For AlAuCl4 (C2/m), we want the pressure at which its effective hole mass equals 2.442 mₑ within 0.020 mₑ. Runs with GLLB-SC in GPAW settle this. All structures used here had first been relaxed with PBE+D3(BJ). Only the settings 0, 1, 2 and 3 GPa were available for the calculations.

The search begins at 3 GPa, with a result of 2.348 mₑ. Our first run used the outermost setting there is, and the value it gave is too low. That leaves just one side to explore, so we move on to 1 GPa, which yields 2.576 mₑ. A straight line through the last two runs reaches the target at about 2.2 GPa. The nearest available setting is 2 GPa, which gives 2.436 mₑ. The result is within the tolerance, so the search is complete after three runs in total.